**Finding the biaxial strain in the (010) plane that gives Pd2TeSe3 (Pc) a chosen in-plane stress**

Our task is to find the biaxial strain in the (010) plane at which Pd2TeSe3 (Pc) has an in-plane stress of 1.4 GPa, within 0.1 GPa. Calculations with rev-vdW-DF2, run in VASP 6.6.1, will answer it. The choice is restricted to -1.5, -0.75, +0.75 and +1.5 %, since these are the only settings at which a run can be made.

We begin at −1.5 % and obtain −1.2 GPa. So far the value is too low. Physics gives a clear hint here: more stretching needs more tensile stress. Following that hint, we move to +0.75 % and obtain 0.7 GPa. The last two points, joined by a straight line, reach the target at about +1.58 %. At +1.5 %, the nearest setting, the result is 1.4 GPa. This meets the tolerance, and no further runs are needed.

Here are all the runs from this section, arranged in the order in which they were performed.

| strain (%) | in-plane stress (GPa) |
|---|---|
| −1.5 | −1.2 |
| 0.75 | 0.7 |
| 1.5 | 1.4 |